For SnSiO4 (Pmmm), the pressure was sought at which the density equals 5.72 g/cm³, within 0.02 g/cm³. The answer was obtained from PBE calculations in VASP. Calculations are restricted to the settings 0, 5, 10 and 20 GPa, and no others can be run.

The search was started at 0 GPa, where 5.59 g/cm³ was obtained.

Because the result so far was too low and pressure raises the density, 5 GPa was chosen next. It gave 5.72 g/cm³. This agrees with the target of 5.72 g/cm³ within the tolerance. In total, two runs were made.